The question is which of 11 crystals that contain nickel has a transverse speed of sound of 2.5 km/s to within 0.1 km/s. The transverse speed of sound is obtained candidate by candidate from PET-OMat-S calculations in UPET 0.3.1. The following table gives the volume per atom of every candidate, as found in earlier calculations.

```json
[
  {"candidate": "Ti4CoNiCu2", "structure": "P2_1/m", "volume per atom (Å³)": 13.89},
  {"candidate": "Co2NiCu", "structure": "Pmm2", "volume per atom (Å³)": 11.07},
  {"candidate": "VNi2PtSi4", "structure": "Pm", "volume per atom (Å³)": 13.94},
  {"candidate": "Al3Ni2Ru", "structure": "Cmmm", "volume per atom (Å³)": 12.56},
  {"candidate": "CoNiGe4", "structure": "R-3m", "volume per atom (Å³)": 15.27},
  {"candidate": "Al3NiRhIr", "structure": "P4mm", "volume per atom (Å³)": 13.11},
  {"candidate": "VNi2Si", "structure": "Pmm2", "volume per atom (Å³)": 11.60},
  {"candidate": "NiPb2", "structure": "Pnnm", "volume per atom (Å³)": 24.13},
  {"candidate": "CoNi2PdSi8", "structure": "Cm", "volume per atom (Å³)": 13.80},
  {"candidate": "MnFeNi4Pt2", "structure": "I4/mmm", "volume per atom (Å³)": 12.52},
  {"candidate": "Li4NiHg2Sn", "structure": "R3m", "volume per atom (Å³)": 16.83}
]
```

Since earlier results for crystals that contain nickel show that a larger volume per atom mostly comes with a lower transverse speed of sound, we choose the next candidate with this in mind.

1. We start with CoNiGe4 and obtain a transverse speed of sound of 2.1 km/s.
2. That is too low, so the next candidate should have a smaller volume per atom: Al3Ni2Ru, with 12.56 Å³, which gives 3.5 km/s.
3. A linear estimate based on the last two results gives a volume per atom of about 14.50 Å³, and VNi2PtSi4, with 13.94 Å³, is closest among the remaining candidates. Its result is 2.6 km/s.

This crystal satisfies the target of 2.5 km/s, which ends the search.